Matching a target mean nearest-neighbour distance within crystals of space group R-3m

Among 11 crystals of space group R-3m we look for a crystal whose mean nearest-neighbour distance is 2.12 Å to within 0.03 Å. Each candidate is calculated separately with r2SCAN, using VASP 6.6.1.

The following table gives the known mean atomic mass of every candidate.

```
candidate   mean atomic mass (u)
KInS2                      54.51
LiRhO2                     35.46
Li3PdRu3O8                 37.23
TaCu                      122.25
TiWN2                      64.93
HfAlC2                     57.37
Mg6Sb3As                   58.60
KSn2As2                    85.27
GaN                        41.87
Cs2CdSe2O6                 57.47
NaYbTe2                   112.81
```

For crystals of space group R-3m, earlier results indicate that a higher mean atomic mass mostly goes with a larger mean nearest-neighbour distance. The search uses this relation.

The first candidate is KInS2. Its mean nearest-neighbour distance comes out as 2.79 Å. Since the value exceeds the target, we turn to a crystal with a lower mean atomic mass, LiRhO2 (35.46 u). Its result is 2.09 Å. The search ends here after two runs: this crystal meets the target.